Among 11 crystals of space group P4mm, we seek one whose minimum direct gap is 2.1 eV, within 0.1 eV. Calculations with LDA in Quantum ESPRESSO 7.5 check the candidates one at a time. The crystal structures were relaxed beforehand with a different method, rev-vdW-DF2. The table below gives the mean atomic mass of each candidate, which is known in advance.

<table>
<tr><th>candidate</th><th>mean atomic mass (u)</th></tr>
<tr><td>MgSnO2</td><td>43.75</td></tr>
<tr><td>CdSnO2</td><td>65.78</td></tr>
<tr><td>MgPbO2</td><td>65.88</td></tr>
<tr><td>MgSn5O6</td><td>59.49</td></tr>
<tr><td>SnPbO2</td><td>89.48</td></tr>
<tr><td>CaSnO2</td><td>47.70</td></tr>
<tr><td>MgSn2O3</td><td>51.62</td></tr>
<tr><td>MgGeO2</td><td>32.23</td></tr>
<tr><td>GeSnO2</td><td>55.83</td></tr>
<tr><td>MgCdSn2O4</td><td>54.77</td></tr>
<tr><td>Ti2GePbO6</td><td>47.16</td></tr>
</table>

For crystals of space group P4mm, earlier results point one way. When the mean atomic mass is higher, the minimum direct gap is mostly smaller. That helps decide which candidate to try.

The first candidate is MgSn2O3. Its minimum direct gap comes out at 1.6 eV. The result is below the target. We turn to a crystal with a lower mean atomic mass: MgGeO2, at 32.23 u. Its result is 2.1 eV. That is close enough to 2.1 eV. The search among the crystals ends here.